### Strain along [001] under uniaxial stress required for a target volume per atom in Fe3Ni2 (C2/m)

Fe3Ni2 (C2/m): the strain along [001] under uniaxial stress is sought at which the volume per atom equals 11.48 Å³ within 0.01 Å³. Runs use PBE in the unnamed code. Runs are available only at -2.25, -1.5, -0.75 and 0 %.

The search begins at −1.5 %, with a result of 11.38 Å³. The value is too low. Since stretching a crystal usually gives it more volume, the next setting is −0.75 %, which gives 11.43 Å³.

From a straight line through the two latest results, the target is expected near 0.00 %. At 0 %, the nearest setting available, the result is 11.48 Å³. This is within tolerance. The search ends.